The aim here is to find the biaxial strain in the (001) plane for which HfMoO5 (Pm) has a minimum direct gap of 0.76 eV, to within 0.01 eV. Calculations were carried out with VASP at the PBEsol level. Runs are available at -1.5, -0.75, 0, +0.75 and +1.5 % and at no other settings.

A calculation at 0 % gives a value of 0.83 eV. This is too high, and since a single run does not indicate which direction to take, a second run was performed at -0.75 %. It gives 0.93 eV. A straight line through the last two runs reaches the target at about +0.52 %. The nearest available setting is +0.75 %, which gives 0.77 eV. As this falls within the tolerance, the search stops, having taken three runs in total.